### Screening crystals that contain titanium by density

The question was which of 14 crystals that contain titanium has a density of 7.13 g/cm³, within 0.20 g/cm³. The density had to be calculated with vdW-DF-cx in VASP 6.6.1 for one candidate at a time. Each candidate's mean atomic mass, known in advance, is given below:

\begin{tabular}{lrr}
\hline
candidate & structure & mean atomic mass (u) \\
\hline
TiMo & CsCl type & 71.9 \\
Ti2Pd & P4/nmm & 67.4 \\
TiTaN2 & P-6m2 & 64.2 \\
Ti3Te5Se & R3 & 95.6 \\
Ti3Sn & Cu3Au type & 65.6 \\
TiSeS & P3m1 & 53.0 \\
TiTaSe4 & P-6m2 & 90.8 \\
TiFe2Co2Ni7 & P-4m2 & 57.4 \\
TiGeO3 & cubic perovskite & 33.7 \\
TiB2 & P6/mmm & 23.2 \\
Zr2Ti2CN3 & R-3m & 41.5 \\
CaTiO3 & cubic perovskite & 27.2 \\
SrTiO3 & cubic perovskite & 36.7 \\
Ti2SiGe & Pmmm & 49.1 \\
\hline
\end{tabular}

In earlier results for crystals that contain titanium, the mean atomic masses and densities mostly rise together, a higher mean atomic mass going with a higher density. I used this when choosing among the candidates. For Zr2Ti2CN3, the first candidate, the result was 6.33 g/cm³. To bring the value up, the next crystal needed a higher mean atomic mass. I took Ti2SiGe, with 49.1 u, and the result was 5.43 g/cm³. Against the rule of thumb, Ti2SiGe took the value away from the target, which shows that the mean atomic mass is not all that counts. The search continued from there. To bring the value up, the next crystal needed a higher mean atomic mass. I took TiMo, with 71.9 u, and the result was 7.79 g/cm³. The last two results, taken on a straight line, point to a mean atomic mass of about 65.5 u. With 65.6 u, Ti3Sn comes nearest of the remaining candidates, and its result was 6.25 g/cm³. Joining the last two results by a straight line suggests a mean atomic mass of about 69.2 u. I took Ti2Pd (67.4 u), the nearest of those left, and obtained 7.08 g/cm³. This is the crystal sought. The search took five runs in total.